# Tuning the density of SrCd2As2 (P-3m1) by strain along [0001] under uniaxial stress

The density of SrCd2As2 (P-3m1) is to reach 6.152 g/cm³, within 0.004 g/cm³, by choice of the strain along [0001] under uniaxial stress. Runs use PBEsol in VASP 6.6.1. No settings other than -0.8, 0, +0.8 and +1.6 % are available for runs.

First run at +1.6 %: 6.066 g/cm³. So far the result is too low, and because stretching a crystal usually lowers its density, the search moves to +0.8 %: 6.094 g/cm³. The last two runs, joined by a straight line, put the target at about -0.86 %. The run at -0.8 %, nearest available, gives 6.151 g/cm³. The result is within the tolerance, and the search stops.